At what strain along [0001] under uniaxial stress does the maximum zone-centre phonon frequency without LO shift of AlAgO2 (P6_3/mmc) reach 766 cm⁻¹ within 1 cm⁻¹? Runs with PBEsol in the unnamed plane-wave code settle this. Calculations are available only at 0, +1, +2 and +3 %, so the answer must be chosen from these settings.

At 0 %, the starting point, the result is 782 cm⁻¹. The value from the first run, made at a limiting setting, exceeds the target. The search therefore continues on the only side left, where +2 % gives 766 cm⁻¹. This meets the target of 766 cm⁻¹ within the tolerance, and no further runs are needed.